The biaxial strain in the (001) plane that gives Cu3Ag3Bi2 (Pmm2) a chosen mean nearest-neighbour distance

At which biaxial strain in the (001) plane does the mean nearest-neighbour distance of Cu3Ag3Bi2 (Pmm2) reach 2.716 Å? A deviation of 0.002 Å is allowed. The runs use vdW-DF-cx in SIESTA. The settings at which a calculation may be performed are restricted to -3, -1.5, 0, +1.5 and +3 %.

The search begins at 0 %. There the value is 2.713 Å. So far the result was too low. It is known that stretching a crystal usually moves its atoms apart. That pointed to +1.5 % as the next setting. The run gave 2.721 Å. Between 0 % and +1.5 % there is no other setting. The target, 2.716 Å, falls between their results. Neither is close enough. The best result is 2.713 Å, from 0 %. Interpolating linearly gives an estimate of about +0.6 %.